At what share of Co replaced by Ni does the density of states near the Fermi level of Al2Co (antifluorite) come to 0.548 states/eV per atom, to within 0.007 states/eV per atom? I looked for it with PBEsol, run in the unnamed plane-wave code. The runs are limited to 0, 25, 50, 75 and 100 %.

I started at 25 %. That gives 0.575 states/eV per atom.

That lies above the target. A second run at 0 % was needed to find the direction. It gives 0.595 states/eV per atom.

The linear estimate from the last two runs is about 59 %. I used 50 %, the closest setting, and got 0.551 states/eV per atom.

This is close enough to 0.548 states/eV per atom. The search ends after three runs.

I have put every run in the table below, in order.

| share replaced (%) | DOS within 0.4 eV of the Fermi level (states/eV per atom) |
|---|---|
| 25 | 0.575 |
| 0 | 0.595 |
| 50 | 0.551 |